Search for a target maximum atomic spin moment among crystals that contain ruthenium

Target: a maximum atomic spin moment of 0.862 μB (tolerance 0.060 μB) among 13 crystals that contain ruthenium. I run PBEsol in CP2K 2026.2 on one candidate after another. Before these calculations I had relaxed all crystal structures with PBE. From earlier calculations I already have the density of states near the Fermi level of each candidate:

\begin{tabular}{lrr}
\hline
candidate & structure & DOS within 0.2 eV of the Fermi level (states/eV per atom) \\
\hline
SrCaRu2O6 & P4/mmm & 1.050 \\
BaSrRu2O6 & Amm2 & 0.656 \\
CoCuRu2 & P-6m2 & 0.932 \\
CoPtRu2Si4 & Pm & 0.357 \\
Ta2CrRuN4 & P3m1 & 0.744 \\
LaRuBi2O6 & R3 & 0.491 \\
ZrCrRu2 & P4/mmm & 1.867 \\
SrRuO3 & Imma & 1.060 \\
Sr2RuPbO6 & I4/m & 0.189 \\
SrRuO3 & I4/mcm & 1.114 \\
AlNi6Ru & P4/mmm & 1.038 \\
BaSrHfRuO6 & F-43m & 0.265 \\
CaHfRu2O6 & R32 & 0.536 \\
\hline
\end{tabular}

My choice follows earlier results for crystals that contain ruthenium, in which a higher density of states near the Fermi level mostly came with a smaller maximum atomic spin moment.

I start with SrRuO3 (I4/mcm): 0.000 μB.

Too low, so next a crystal with a lower density of states near the Fermi level: CaHfRu2O6, at 0.536 states/eV per atom. It gives 0.733 μB.

Taking the last two results as a straight line, the target lies at a density of states near the Fermi level near 0.434 states/eV per atom, so I calculate LaRuBi2O6 (0.491 states/eV per atom) next: 0.838 μB.

It matches 0.862 μB within the tolerance, so this is the crystal I wanted.